A target transverse speed of sound among crystals that contain silver

We seek, among 8 crystals that contain silver, a crystal whose transverse speed of sound is 1.18 km/s, to within 0.04 km/s. Candidates are calculated one after another with PET-OMat-S in UPET.

Earlier calculations give the mean nearest-neighbour distance of every candidate. These values are collected in the following table.

<table>
<tr><th>candidate</th><th>mean nearest-neighbour distance (Å)</th></tr>
<tr><td>InAgAu2Sn4 (P2/m)</td><td>2.86</td></tr>
<tr><td>TiCoAg2 (P4mm)</td><td>2.64</td></tr>
<tr><td>CuAg3 (Cu3Au type)</td><td>2.85</td></tr>
<tr><td>Ag2AuPdSn2 (P4/nmm)</td><td>2.80</td></tr>
<tr><td>Sc5NiAg4 (P4/mmm)</td><td>2.91</td></tr>
<tr><td>Al3Ni2Ag (P4/mmm)</td><td>2.55</td></tr>
<tr><td>InAg9Sn2 (P-6m2)</td><td>2.94</td></tr>
<tr><td>AlInAg2Te4 (I-4)</td><td>2.72</td></tr>
</table>

Among crystals that contain silver, a larger mean nearest-neighbour distance has in earlier results mostly gone together with a lower transverse speed of sound. The search draws on this tendency.

The search starts with AlInAg2Te4. The result is 1.64 km/s.

This is too high, so a crystal with a larger mean nearest-neighbour distance comes next. It is CuAg3, with a mean nearest-neighbour distance of 2.85 Å, and it gives 1.60 km/s.

The result exceeds the target. We therefore turn to InAg9Sn2, whose mean nearest-neighbour distance of 2.94 Å is larger. Its value is 1.15 km/s.

This value is close enough to the target of 1.18 km/s. The search among the crystals ends here.